### Finding a crystal with a chosen band gap among crystals that contain germanium

Among 9 crystals that contain germanium, we look for a band gap of 1.0 eV, within 0.2 eV. The band gap of each candidate is calculated in turn, with G0W0@PBEsol in VASP 6.6.1. Keep in mind that the structures were not relaxed with the same method: the relaxation was done with PBE.

To guide the search we use the mean atomic mass, already known for each candidate and listed below.

| candidate | structure | mean atomic mass (u) |
|---|---|---|
| SiGe2 | C2/m | 57.8 |
| Si3GeO8 | Cmmm | 23.7 |
| TiGeO3 | P4mm | 33.7 |
| TiGeO3 | Amm2 | 33.7 |
| Mg2ZrGeO6 | R3 | 30.8 |
| SiGeN2O | P2_1 | 28.9 |
| Li2WGeO6 | R-3 | 36.6 |
| Hf2GeO6 | Immm | 58.4 |
| SiGe | Cm | 50.4 |

We can use what is known about crystals that contain germanium. In earlier results, those with a higher mean atomic mass mostly had a smaller band gap, and we choose the next candidate accordingly.

1. For TiGeO3 (Amm2), our first candidate, the calculation gives 3.7 eV.
2. Too high. We therefore choose SiGe, with a higher mean atomic mass of 50.4 u, and obtain 0.9 eV.

So this crystal fits the target within the tolerance, and we stop here.